### Finding the pressure that gives ScTaO4 (P-4m2) a chosen volume per atom

The aim is to find the pressure giving ScTaO4 (P-4m2) a volume per atom of 10.008 Å³, accurate to 0.010 Å³. Each run is an LDA calculation in VASP. Only the settings 0, 1.5, 3 and 4.5 GPa are available for runs.

A first calculation at 0 GPa yields 10.146 Å³.

The value so far is too high. Since pressure lowers the volume per atom, the next run moves to 1.5 GPa, which gives 10.075 Å³.

A linear estimate from the last two runs gives about 2.9 GPa. The nearest setting we can use is 3 GPa, and it yields 10.008 Å³.

That is close enough to the target of 10.008 Å³, and the search stops after three runs.